Search for a target formation energy among crystals that contain indium

We search 12 crystals that contain indium for a formation energy of -0.4023 eV/atom, within 0.0100 eV/atom, calculating one candidate at a time with PBE+D3 in SIESTA.

Values of the mean nearest-neighbour distance for all candidates were available from earlier calculations and are collected below.

\begin{tabular}{lrr}
\hline
candidate & structure & mean nearest-neighbour distance (Å) \\
\hline
InAgTeS & I2\_12\_12\_1 & 2.60 \\
Ga3In2P5 & C2 & 2.43 \\
Ga3InSb3As & Amm2 & 2.65 \\
Al2GaIn2Sb5 & R3m & 2.72 \\
Al2In3Sb3As2 & R3m & 2.68 \\
InBi2SbTe6 & Pm & 3.06 \\
Ga3In2Sb5 & C2 & 2.72 \\
InSe & R3m & 2.69 \\
AlIn3P4 & P-43m & 2.47 \\
Ga3In2As5 & C2 & 2.53 \\
Ga3InSb4 & Pmm2 & 2.70 \\
Ga3In2N5 & C2 & 2.01 \\
\hline
\end{tabular}

Among crystals that contain indium, a larger mean nearest-neighbour distance has mostly gone with a higher formation energy in earlier results, and the search uses this as a guide.

1. The first candidate is Ga3In2P5, with a formation energy of -0.3537 eV/atom.
2. This lies above the target. With its smaller mean nearest-neighbour distance of 2.01 Å, Ga3In2N5 is calculated next and gives -0.4048 eV/atom.

This crystal satisfies the tolerance and is the one looked for, and the search concludes after two runs.